The task is to find, among 10 crystals of space group P6_3mc that contain selenium, one whose mean nearest-neighbour distance is 2.760 Å, within 0.010 Å. I calculate candidates one by one with rev-vdW-DF2 in VASP 6.6.1. Each candidate's mean atomic mass, already known beforehand, is in the table below.

| candidate | mean atomic mass (u) |
|---|---|
| WSeS | 98 |
| GaSe | 74 |
| ZrTeSe | 99 |
| MgPbSeS | 86 |
| AlSe | 53 |
| HfTeSe | 128 |
| MoTeSe | 101 |
| HfSeS | 97 |
| SnSeS | 77 |
| GaInSe2 | 86 |

I let earlier results for crystals of space group P6_3mc that contain selenium guide the choice. In those, the mean nearest-neighbour distance is mostly larger where the mean atomic mass is higher.

MoTeSe goes first, at 2.610 Å.

Since the result lies below the target, I pick HfTeSe, whose mean atomic mass is higher at 128 u. It gives 2.759 Å.

HfTeSe meets the target with 2.759 Å, after two runs.